We seek the share of Pb replaced by Sn for which the calculated density of PbSe (rock salt) equals 8.4 g/cm³ within 0.1 g/cm³. All runs use PET-OMAD-S in UPET. For this question, the available settings are 0, 25, 50, 75 and 100 % only.

The first run, at 75 %, gives 6.8 g/cm³. The target is higher than this. A second run, at 50 %, is needed to see in which direction to proceed, and it gives 7.3 g/cm³. The value moved toward the target without reaching it, so we continue to 0 %. The result is 8.4 g/cm³. This meets the target of 8.4 g/cm³ within the tolerance. The search is complete.